Consider 12 crystals of space group C2/m. Using PBEsol in the unnamed plane-wave code, we calculate the density candidate by candidate until one reaches 11.35 g/cm³ within 0.30 g/cm³. The table below gives the mean atomic mass of each candidate, which is known in advance.

```
candidate   mean atomic mass (u)
CeYAg2Se4                   95.1
Fe2Co4Ni                    58.0
CoCu4                       62.6
Hf3CrN4                     80.4
Ta2I                       162.9
MnFe2Ni3                    57.1
InCuSe2                     84.1
Hf5MnAs4                   124.7
Zn6SeS5                     52.6
Li2Cu2TeO6                  33.1
Ni8PtRu3                    80.7
TaW6                       183.4
```

For crystals of space group C2/m, earlier results indicate that mean atomic mass and density mostly rise together: those with a higher mean atomic mass tend to have a higher density. We let this steer the search.

We start with CoCu4, for which the calculation gives 9.35 g/cm³.

Since the result is too low, we choose Ni8PtRu3, whose mean atomic mass of 80.7 u is higher. The calculation gives 11.55 g/cm³.

With this result the search ends, since the crystal matches the target of 11.35 g/cm³.